### Reaching a wanted band gap in AlI3 (single layer): a scan of the biaxial strain in its plane

The question here is which biaxial strain in its plane brings the band gap of AlI3 (single layer) to 2.957 eV within 0.005 eV. It is answered with r2SCAN calculations in GPAW. The choice is limited to 0, +1, +2 and +3 %, because runs were possible only at these settings.

We start at 0 %, which gives 2.859 eV. With the first run at the limit of the range and its value too low, only the settings on the far side were left to try. +1 % came next and gave 2.904 eV. From a straight line through the last two runs, the target should be reached near +2.2 %. The run at +2 %, the nearest available setting, gives 2.945 eV. The value approached the target but did not reach it, so +3 % is tried next and gives 2.959 eV. The result lies close enough to 2.957 eV to count as a match, and the search stopped here.

All of these runs are collected in the following table in the order they were carried out.

```json
[
  {"strain (%)": 0, "band gap (eV)": 2.859},
  {"strain (%)": 1, "band gap (eV)": 2.904},
  {"strain (%)": 2, "band gap (eV)": 2.945},
  {"strain (%)": 3, "band gap (eV)": 2.959}
]
```